Among 15 crystals that contain selenium, a crystal with a minimum direct gap of 1.554 eV ± 0.070 eV is sought. Candidates are calculated one after another using VASP at the HSE06 level. Prior to these calculations, the structures had been relaxed using PBE+D3(BJ). Known values of the mean atomic mass for all candidates are given in the following table.

```
candidate     structure  mean atomic mass (u)
Bi6Te4Se3S2          Cm                137.69
Sc2TeSe2            R3m                 75.09
Bi2Se3             Pnma                130.97
SeBr4        P2_12_12_1                 79.72
Sb8Te3Se9            Pm                103.38
W2TeSe3          Pmn2_1                122.03
LiHf2CuSe5         Cmcm                 91.37
CuBiP2Se6         P-31c                 80.83
BiSbSe2Cl2       P2_1/m                 93.26
GaIn3Se4             Pm                 91.26
In2SeS            P-3m1                 85.17
W3MoSe8            Pmm2                106.60
ScAuSe2            P3m1                 99.97
BiSbTe2Se            Cm                132.98
Sn2Se3S              Pm                 84.40
```

In earlier results for crystals that contain selenium, the mean atomic mass and the minimum direct gap mostly move in opposite directions: a higher mean atomic mass goes with a smaller minimum direct gap. This trend is used in selecting the next candidate.

The search begins with Bi6Te4Se3S2, giving 0.551 eV. Being below the target, the result points to a lower mean atomic mass. For ScAuSe2 (mean atomic mass 99.97 u), the calculation gave 0.724 eV. As the last result is too low, Sc2TeSe2, with a lower mean atomic mass (75.09 u), was calculated next and gave 1.799 eV. A straight line through the last two results put the target at a mean atomic mass of about 80.76 u. Of the remaining candidates, CuBiP2Se6 came nearest (80.83 u) and gave 1.580 eV. With this result inside the tolerance, the search among the crystals was concluded after four runs.